Which biaxial strain in the (0001) plane gives Ga2InP3 (P3m1) the minimum direct gap we want?

The task is to find the biaxial strain in the (0001) plane at which Ga2InP3 (P3m1) has a minimum direct gap of 1.850 eV, within 0.006 eV, using GLLB-SC calculations in GPAW. Before these calculations, the crystal structures had been relaxed with PBEsol. Runs are possible at 0, +0.5, +1 and +1.5 %, and at no other settings.

The search opens at 0 %, with a result of 1.883 eV.

With the first run at a limit of the range and its value too high, the remaining candidates all lie on one side. Trying +0.5 % next gives 1.846 eV.

At +0.5 %, with 1.846 eV, the target of 1.850 eV is reached within the tolerance.